The mean nearest-neighbour distance of TaNbCN (P3m1) as a function of pressure

At which pressure does the mean nearest-neighbour distance of TaNbCN (P3m1) come to 2.196 Å, within 0.001 Å? We answer this with PBE calculations in CP2K. Runs are available at 0, 2.5, 5 and 7.5 GPa and at no other setting.

We start at 0 GPa and obtain 2.206 Å. With the value too high, the study turns to the side that the physics favours, because pressure usually brings the atoms closer together. It runs 5 GPa and obtains 2.196 Å. The value is close enough to the target, so the search concludes after two runs.